ZrSO (P2_13), band gap. Want 2.28 eV, within 0.01 eV. Will scan biaxial strain in the (001) plane. PBEsol calculations in VASP. We can compute at 0, +0.75, +1.5 and +2.25 % and at no other settings.

Run 1, at 0 %, gives 2.36 eV. The first run used the setting at one end of the range. Its value was too high. Only settings on one side are left, so +1.5 % is next. It gives 2.28 eV. Target met. +1.5 % gives 2.28 eV. Total: two runs.